The question is at which strain along [010] under uniaxial stress the transverse strain of Al4SbAsP2 (Pmm2) reaches −0.24 %, within 0.05 %. Calculations with LDA in GPAW answer it. The only settings that can be computed are -2, -1, +1 and +2 %.

We begin with a run at +2 %. This gives −0.54 %. At this point the value is too low. The relevant fact is that a crystal that is stretched in one direction usually shrinks across it. This points to −1 % as the next setting. The run gives 0.26 %. A straight line through the last two runs reaches the target at about +0.9 %. The nearest available setting is +1 %. It gives −0.27 %. The result falls inside the tolerance. The search is complete.

The table below gives each run in turn. The sequence matches the order of the work.

```
strain (%)	transverse strain (%)
2	-0.54
-1	0.26
1	-0.27
```